Which of the crystals of space group Immm has the wanted bulk modulus

There are 11 crystals of space group Immm to choose from. The aim is a bulk modulus of 186.3 GPa, within 7.0 GPa. Candidates are calculated one after the other with PET-OMat-S in UPET 0.3.1.

Each candidate's mean nearest-neighbour distance is available from earlier calculations. These values appear in the table that follows.

```
candidate  mean nearest-neighbour distance (Å)
AlCo2Rh                                   2.50
Hf2VC3                                    2.22
Zr3CN2                                    2.31
MgScB4                                    2.02
Hf3CN2                                    2.28
Pb5SeS4                                   3.00
Mg5Cd2Se7                                 2.77
NiAg2                                     2.72
Al6Co                                     2.65
Ti3CN2                                    2.13
ScMn2S3                                   2.58
```

We draw on earlier results for crystals of space group Immm. In these, a larger mean nearest-neighbour distance usually comes with a lower bulk modulus. The search is guided accordingly.

The starting candidate is Hf2VC3. The value obtained is 241.1 GPa. Too high. We move to a larger mean nearest-neighbour distance and select AlCo2Rh, with 2.50 Å. There the value is 184.4 GPa. The target is reached with AlCo2Rh, at 184.4 GPa. In total, two runs were needed.